This search targets a volume per atom of 11.167 Å³, within 0.010 Å³, for Ga2O3 (C2/m), varying the biaxial strain in the (010) plane. All runs use PBE in VASP. Calculations are available only at the following settings: -0.5, 0, +0.5 and +1 %.

At 0 %, the first run yields 11.003 Å³. It is known that stretching a crystal usually gives it more volume. As the value was too low, the search moved to +1 %, and the result was 11.164 Å³. This lies within the tolerance of the target value, and the search ends here.